Tuning the volume per atom of SiC (wurtzite) by share of Si replaced by Zr

We look for the share of Si replaced by Zr that brings the volume per atom of SiC (wurtzite) to 14.22 Å³, to within 0.20 Å³, with PBE calculations run in Quantum ESPRESSO 7.5. No setting other than 0, 12.5, 50, 75 and 100 % can be run.

The run at 100 % comes first and returns 15.41 Å³. Since the first run, at an extreme setting, came out too high, the search can only move in one direction. 50 % is next and yields 13.01 Å³. A linear estimate based on the last two runs gives about 75 %. The closest setting available is 75 %, with 14.26 Å³. That meets the target 14.22 Å³ within the tolerance. Search complete after three runs.